The aim is to find which of 14 films with (010) faces has an ionisation energy of 6.891 eV, within 0.080 eV. The ionisation energy is calculated for one candidate at a time with r2SCAN in VASP 6.6.1. All structures used here had first been relaxed with PBEsol.

For each candidate, the band gap was already available from earlier calculations:

| candidate | crystal structure | film | band gap (eV) |
|---|---|---|---|
| Al3InN4(010) | Cm | 8.0 Å | 2.045 |
| SiGeN2O(010) | Cm | 6.0 Å | 2.397 |
| AlInB2Sb4(010) | Cm | 4.0 Å | 1.179 |
| Ge2SiN4(010) | P2_1/m | 7.6 Å | 1.370 |
| NaBiS2(010) | Fdd2 | 8.7 Å | 1.139 |
| LaYO3(010) | P2_1/m | 3.8 Å | 3.682 |
| La3B3S2O7(010) | – | 8 Å, S at the surface | 2.298 |
| ZnGeN2(010) | P2_1/c | 12.7 Å | 1.806 |
| InAlN2(010) | Pmc2_1 | 17.3 Å | 1.389 |
| Sn2TeS(010) | Cm | 4.3 Å | 1.375 |
| AgAuSe2(010) | – | 8 Å, Ag at the surface | 0.278 |
| Ga3SbAs2(010) | Imm2 | 18.6 Å | 0.798 |
| Cd5Te4Se(010) | R3m | 9.1 Å | 1.840 |
| TiO2(010) | Pbca | 13.8 Å | 2.685 |

Earlier results for films with (010) faces show that those with a larger band gap mostly have a higher ionisation energy. This was used to guide the choice of the next candidate. The first calculation, for ZnGeN2(010), gives 6.045 eV. The value lies below the target. The next candidate, TiO2(010), has a larger band gap of 2.685 eV and gives 8.159 eV. The last two results give a linear estimate of about 2.158 eV for the band gap. Among the candidates left, Al3InN4(010) is closest with 2.045 eV, and its result is 5.621 eV. A straight line through the last two results puts the target at a band gap of about 2.365 eV. Of the remaining candidates, SiGeN2O(010) comes nearest (2.397 eV), and it gives 6.857 eV. The result matches the target of 6.891 eV within the tolerance, so this crystal is the one sought.